**Determination of the biaxial strain in the (001) plane at which Na2MgZnAs2 (P-4m2) attains a prescribed strain normal to the plane**

This problem asks for the biaxial strain in the (001) plane that brings the strain normal to the plane of Na2MgZnAs2 (P-4m2) to 0.634 %, within 0.100 %. Each run is a PBEsol calculation in VASP. A run may be performed at each of the settings -2, -1, +1 and +2 %, but at no other setting.

At +1 %, the first calculation yields -0.588 %. The result so far is too low, and since a crystal that is stretched in a plane usually gets thinner across it, the setting -1 % is the appropriate next step. It gives 0.583 %. This result is acceptable within the tolerance, which ends the search.